The goal is a maximum zone-centre phonon frequency without LO shift of 266.88 cm⁻¹, within 20.00 cm⁻¹. We test 15 crystals of four elements one by one, using PET-MAD-S 1.6 in UPET. Known values of volume per atom from earlier calculations:

```
candidate	structure	volume per atom (Å³)
Ga2InAsP2	Imm2	22.81
Zn2AlCuS4	I-42m	19.00
NaSr2CBr	P4mm	29.60
AlAuSeS	I2_12_12_1	22.34
AlCuSn2P4	I-4	22.10
Sc2AlGaP4	P4/mmm	18.14
Ti4V3MoN4	Pmm2	11.73
ZrTi3Si3Ge	Pm	15.86
YGaIn2N4	P3m1	15.19
Hf2Ti3NbN6	C2/m	10.50
NaCuHgTe2	P-4m2	28.47
Zr2Hf2CuAu	C2/m	19.87
CaGe3Se2S2	P4/mmm	22.44
Nb2W2CN3	P3m1	10.63
Cd5Te2SeS2	R3m	29.78
```

Earlier results for crystals of four elements show that a larger volume per atom mostly goes with a lower maximum zone-centre phonon frequency without LO shift. This guides the choice.

We start with NaSr2CBr. It gives 337.40 cm⁻¹.

Since the value is too high, we try Cd5Te2SeS2. Its volume per atom of 29.78 Å³ is larger. The result is 279.31 cm⁻¹.

The tolerance is met. The search is complete after two runs.